### Finding the biaxial strain in the (0001) plane that gives Ge3N4 (P31c) the wanted density

Using VASP with LDA, I looked for the biaxial strain in the (0001) plane at which the density of Ge3N4 (P31c) came to 5.243 g/cm³, allowing a deviation of 0.005 g/cm³. The calculations could only be run at -0.5, 0, +0.5 and +1 %.

My first run was at 0 %. It gave 5.318 g/cm³.

The result so far was too high, and stretching a crystal usually lowers its density. That pointed to +1 % as the next setting, which gave 5.246 g/cm³.

That matched the target of 5.243 g/cm³ within the tolerance, so I stopped.